Task: among 13 crystals that contain zirconium, find one with a band gap of 0.61 eV, within 0.03 eV. I compute one candidate at a time, using rVV10 in the unnamed plane-wave code.

The mean atomic mass of each candidate is already known:

```
candidate          mean atomic mass (u)
ZrWTe2S2 (P3m1)                    99.1
ZrTiSe3S3 (Pm)                     59.0
ZrSe2 (CdI2 type)                  83.1
ZrMoTe4 (P2/m)                    116.3
ZrSnSe4 (P-3m1)                    87.6
ZrSe2 (P6_3/mmc)                   83.1
ZrTeSe (P6_3mc)                    99.3
ZrSeS (P3m1)                       67.4
Zr3SeS5 (R3)                       57.0
ZrSn3Se8 (P-3m1)                   89.9
ZrPtAs2Br2 (Pm)                    99.3
ZrSnS4 (P-3m1)                     56.4
ZrN (rock salt)                    52.6
```

Earlier results for crystals that contain zirconium show that those with a higher mean atomic mass mostly have a smaller band gap. I use this to choose candidates.

The first calculation, for ZrTeSe, gives 0.00 eV. Below target. The next choice is ZrSnS4, with a lower mean atomic mass of 56.4 u, giving 0.78 eV. The last two results, joined by a straight line, point to a mean atomic mass of about 65.8 u. I pick ZrSeS, at 67.4 u, and get 0.59 eV. This is the crystal I was looking for.